This search covered 10 crystals that contain gallium and sought a band gap of 1.5 eV, within 0.1 eV. Each candidate was calculated individually with WC using Quantum ESPRESSO. The geometries were taken from an earlier relaxation with PBE.

Each candidate is listed below together with its known mean atomic mass.

```
candidate     structure  mean atomic mass (u)
ScGa2InO6            Cm                    40
GaInSb2            P3m1                   107
Al2GaP3            P3m1                    36
Ga4SbAsP2            Cm                    67
Al2Ga3Sb3As2        R3m                    78
Al2GaInO6            Cm                    33
Sc2GaInN4          Pmm2                    41
Ga3CoN              R3m                    56
Zn3Ga2Pt3          Pmm2                   115
CaAl2Ga2O7          P-1                    29
```

Previous results on crystals that contain gallium showed the mean atomic mass and the band gap mostly moving in opposite directions, those with a higher mean atomic mass having a smaller band gap. This guided the search.

1. First, 0.0 eV was obtained for Ga3CoN.
2. To raise the result, we selected CaAl2Ga2O7, whose mean atomic mass of 29 u was lower, and obtained 3.1 eV.
3. A straight line through the last two results placed the target at a mean atomic mass of about 43 u. Of the remaining candidates, Sc2GaInN4 came closest, with 41 u, and gave 1.5 eV.

This crystal was therefore identified as the one sought, and the search ended after three runs.